The question was which of 10 crystals of space group P3m1 had a minimum direct gap of 0.74 eV, within 0.03 eV. We calculated the minimum direct gap one candidate at a time, with r2SCAN+D3(BJ) in the unnamed plane-wave code. The table below gave the mean nearest-neighbour distance for every candidate, taken from earlier calculations.

```
candidate    mean nearest-neighbour distance (Å)
SbAs5Te7Se2                                 2.84
Si7SnC8                                     1.89
ZrHfSe2S2                                   2.59
W2SeS3                                      2.43
SbTeI                                       3.05
AlGaTe2                                     2.57
Cd3Te2Se                                    2.73
Zn5CdTe5Se                                  2.60
ScInTe3                                     2.80
AsTeI                                       2.88
```

The choice was guided by earlier results for crystals of space group P3m1, where those with a larger mean nearest-neighbour distance mostly had a smaller minimum direct gap.

1. We picked W2SeS3 to start with, and it came out at 1.15 eV.
2. That was too high, so the next crystal had a larger mean nearest-neighbour distance. It was Zn5CdTe5Se, with 2.60 Å, and it gave 0.93 eV.
3. Joining the last two results with a straight line, we put the target at a mean nearest-neighbour distance of roughly 2.75 Å. We took Cd3Te2Se, the closest one left at 2.73 Å, and got 0.73 eV.

So Cd3Te2Se met the target, at 0.73 eV.